### Crystals of space group P-43m that contain arsenic: selection by volume per atom

Using SevenNet-0 in SevenNet, the volume per atom is calculated for candidates from a set of 12 crystals of space group P-43m that contain arsenic, one after another, until one reaches 25.297 Å³ within 0.500 Å³. Each candidate's mean atomic mass is known beforehand and appears in the following table.

```
candidate   mean atomic mass (u)
In4BiAs3                  111.63
Al4SbAs3                   56.81
InB3As4                    55.87
GaAl3As4                   56.29
Ga4As3P                    66.83
Ga3InAs4                   77.96
In4AsP3                    78.39
Ga4AsP3                    55.84
In4Bi3As                  145.14
Na4Zn4AsP3                 43.44
AlIn3As4                   83.89
Al4AsP3                    34.47
```

The choice is guided by earlier results for crystals of space group P-43m that contain arsenic, in which a higher mean atomic mass was mostly accompanied by a larger volume per atom. The first calculation is made for Al4AsP3 and yields 21.456 Å³. This is too low, so the next candidate should have a higher mean atomic mass: Ga4AsP3, with 55.84 u. It gives 21.468 Å³. Since the result is below the target, a crystal with a higher mean atomic mass is chosen next. This is Ga3InAs4, whose mean atomic mass is 77.96 u, and its result is 25.164 Å³. Since this result is within the tolerance of the target value, the search among the candidates is complete.